For Mo (bcc), I searched for the pressure that gives a Fermi velocity of 8.65 ×10⁵ m/s within 0.02 ×10⁵ m/s, using calculations with r2SCAN in the unnamed code. Only 0, 5, 10 and 15 GPa could be used as settings in my runs.

My first run, at 5 GPa, gave 8.41 ×10⁵ m/s. The value was below the target, but with only one run I did not know in which direction to change the setting. I therefore tried 10 GPa next and got 8.54 ×10⁵ m/s. The straight line through the two most recent points meets the target at about 14.2 GPa, so I chose 15 GPa as the nearest possible setting. This gave 8.66 ×10⁵ m/s. Because this result is within the tolerance of the target, I did not need any further runs.